The target is a lattice parameter a of 3.37 Å for AlN (wurtzite), with a tolerance of 0.04 Å. The setting varied is the share of N replaced by P. Each run uses PET-OMat-S in UPET 0.3.1. Calculations are available only at 0, 33.3, 66.7, 83.3 and 100 %.

A first calculation at 66.7 % yields 3.63 Å. This value is too high. One run does not show which way to go. A second run is therefore made at 0 %. It gives 3.13 Å.

By a straight line through the last two results, the target lies at about 32 %. Of the available settings, 33.3 % is nearest. It yields 3.38 Å. The result matches the target of 3.37 Å within the tolerance. No further run is needed.